# Finding the biaxial strain in the (0001) plane that gives MnCoGe (P6_3/mmc) a target maximum atomic spin moment

Question: at which biaxial strain in the (0001) plane does the maximum atomic spin moment of MnCoGe (P6_3/mmc) reach 2.825 μB, within 0.008 μB? We answer it with calculations using LDA in CP2K. The crystal structures were relaxed beforehand with PBEsol, a different method from the one used here. The available settings are -2, -1, 0, +1 and +2 %. There are no runs at any other setting.

At 0 %, the result is 2.846 μB. That is too high, and one run does not tell us which way to go. So a second run at +2 %: it gives 2.929 μB.

Wrong direction. We go to −1 %, on the other side, and get 2.808 μB. No available setting hits 2.825 μB within the tolerance. The two neighbours −1 % and 0 % bracket it, and of these −1 % is closer, at 2.808 μB. Linear interpolation between them puts the target at about −0.6 %.